You wanted to know what compressive stress along x brings the volume per atom of SnSe2 (CdI2 type) to 26.79 Å³, give or take 0.20 Å³. I ran r2SCAN+rVV10 calculations in the unnamed code to find out. The set-up only allows runs at -8, 0, 0.5 and 2 GPa, so I can't check any intermediate values.

A first calculation at 0.5 GPa came out at 26.28 Å³. That is below the target. To see which way the value moves, a second run was needed, and at 2 GPa it gave 26.12 Å³. Drawing a straight line through the last two results gives about -4.28 GPa for the target. The closest setting I could use was -8 GPa, and there the result was 27.23 Å³. Since the target falls between what -8 GPa and 0.5 GPa gave, I did a run at 0 GPa, which lies between the two, and got 26.33 Å³. So the search ends without a match. The target, 26.79 Å³, falls between the results for the neighbouring settings -8 GPa and 0 GPa, and neither is within the tolerance. The closest result is 27.23 Å³, for -8 GPa. On a straight line between the two, the target would be met at about -4.09 GPa.

In case it's useful, here is the full set of runs, in the order they were done.

```
stress (GPa),volume per atom (Å³)
0.5,26.28
2,26.12
-8,27.23
0,26.33
```